Finding the biaxial strain in the (0001) plane that gives CoNi3Si4 (R3) its target volume per atom

This search fixes the biaxial strain in the (0001) plane for which CoNi3Si4 (R3) reaches a volume per atom of 10.93 Å³, give or take 0.01 Å³. Calculations: MACE-MPA-0, MACE. We can run the calculations only at -1.5, -1, -0.5 and 0 %.

First run at 0 %: 11.05 Å³. The current value is too high. Because stretching a crystal usually gives it more volume, the search continues with -1 % and gets 10.93 Å³. The result falls within the tolerance, and the search ends.